The aim is to find the biaxial strain in the (001) plane at which Sn4PbS5 (I4/mmm) has a density of 5.65 g/cm³ to within 0.01 g/cm³, using PBEsol in Quantum ESPRESSO. Calculations can only be run at the following settings: -0.8, 0, +0.8 and +1.6 %.

At +0.8 % the result is 5.73 g/cm³. Stretching a crystal usually lowers its density, as is well established. With the value too high, the search moves to +1.6 % and obtains 5.65 g/cm³. Close enough to 5.65 g/cm³, so the search is complete.